At what strain along the line at right angles to a shortest lattice vector under uniaxial stress does the minimum direct gap of Mo2Se3S (single layer) come to 1.557 eV, within 0.005 eV? To find out, calculations were run with PBEsol in GPAW 26.7.0. Calculations are available only at the settings -1, 0, +1 and +2 %.

A first calculation at 0 % gives a value of 1.589 eV. Since the result is too high and its dependence on the setting is not yet known, a second calculation is made at +1 %, giving 1.554 eV. This is close enough to the target of 1.557 eV, and the search stops. If the results are interpolated, the setting that gives exactly 1.557 eV is about +0.91 %.